The question is which of 8 crystals of space group Fm-3m has a longitudinal speed of sound of 5.687 km/s, within 0.020 km/s. I calculate the longitudinal speed of sound with MEAM in LAMMPS, one candidate at a time.

The candidates and their volumes per atom, taken from earlier calculations, are listed below.

| candidate | volume per atom (Å³) |
|---|---|
| CoPt7 | 14.7 |
| CoNi7 | 11.0 |
| Co7Ni | 11.0 |
| MnFeCo6 | 11.2 |
| Co7Pt | 12.1 |
| Fe3Ni | 11.7 |
| MnFeNi6 | 11.3 |
| Fe3Co | 11.6 |

Earlier results for crystals of space group Fm-3m show that those with a larger volume per atom mostly have a lower longitudinal speed of sound. This relation guides the choice among the candidates. The first candidate is Fe3Co, with a longitudinal speed of sound of 6.114 km/s. The value lies above the target, which points to a larger volume per atom. The next candidate is Co7Pt, with 12.1 Å³, and it yields 5.617 km/s. A straight line through the last two points gives a target volume per atom of roughly 12.0 Å³. Among those left, Fe3Ni is closest at 11.7 Å³, and its result is 5.694 km/s. This is the crystal I was looking for, so the search ends here.